This search concerns Li4NCl (R-3m): which biaxial strain in the (0001) plane brings its volume per atom to 12.11 Å³, within 0.02 Å³? Each run is a calculation with LDA in GPAW. The runs are restricted to the settings -1, -0.5, 0, +0.5 and +1 %. Intermediate values cannot be computed.

The search begins at 0 %, with a result of 11.94 Å³.

It is known that stretching a crystal usually gives it more volume. With the current value too low, this points to +0.5 % as the next setting, which gives 12.03 Å³.

A linear estimate through the two latest runs gives about +0.94 %. The run at the nearest setting, +1 %, yields 12.12 Å³.

This agrees with the target of 12.11 Å³ within the tolerance. The search stops.